The question is which of 11 films that contain chromium has a maximum atomic spin moment of 3.26 μB, to within 0.04 μB. The maximum atomic spin moment is calculated for one candidate at a time with VASP 6.6.1 at the LDA level. Structural relaxation had been carried out in advance with PBEsol. The density of states near the Fermi level of every candidate is already known from previous calculations. The values are as follows.

| candidate | crystal structure | film | DOS within 0.2 eV of the Fermi level (states/eV per atom) |
|---|---|---|---|
| Cr2SbTe(11-20) | P-6m2 | 6.0 Å | 0.626 |
| Ti2Cr2Sb3As(10-10) | – | 14 Å, As at the surface | 0.661 |
| CrSn2(0001) | P6_422 | 12.4 Å | 0.911 |
| Ti2Cr2Sb3P(10-10) | – | 14 Å, P at the surface | 0.695 |
| TiCrSb2(10-10) | P-3m1 | 14.0 Å | 0.641 |
| TiCrN2(110) | P4/mmm | 8.3 Å | 0.721 |
| Ti2Cr2BiSb3(10-10) | – | 14 Å, Bi at the surface | 0.628 |
| CrCo2Si(110) | Heusler | 5.9 Å | 1.381 |
| Ta6Cr4C5(11-20) | – | 8 Å, Cr at the surface | 0.751 |
| ZnCrTe2(11-20) | R-3m | 5.9 Å | 0.550 |
| CrPtTe2(11-20) | P-3m1 | 6.2 Å | 0.687 |

Among films that contain chromium, a higher density of states near the Fermi level has generally gone together with a smaller maximum atomic spin moment in earlier results. The search makes use of this. First in line is TiCrSb2(10-10), with a calculated maximum atomic spin moment of 2.74 μB. To raise the result, a candidate with a lower density of states near the Fermi level is needed, and ZnCrTe2(11-20) (0.550 states/eV per atom) is calculated next, giving 3.77 μB. The two most recent results, taken as lying on a straight line, indicate a density of states near the Fermi level of approximately 0.595 states/eV per atom. Cr2SbTe(11-20), with 0.626 states/eV per atom, is closest to this and yields 3.25 μB. This is the crystal that was looked for, and no further candidates need be examined.